Dependence of the minimum direct gap of HfNF (P-1) on biaxial strain in the (001) plane

The question is at which biaxial strain in the (001) plane the minimum direct gap of HfNF (P-1) reaches 2.919 eV, within 0.008 eV. Calculations with PBE in SIESTA answer it. Calculations are available only at -1, 0, +1 and +2 %, so the answer must be chosen from these settings.

The first run, at +2 %, gives 2.860 eV. The value from the first run, made at a limiting setting, falls below the target. The search therefore continues on the only side left, where 0 % gives 2.973 eV.

A linear estimate places the target at about +1.0 %. At +1 %, the nearest available setting, the result is 2.916 eV. This meets the target of 2.919 eV within the tolerance, and no further runs are needed.

A complete list of the runs, in the order they were made, appears in the table below.

```
strain (%)  minimum direct gap (eV)
2                             2.860
0                             2.973
1                             2.916
```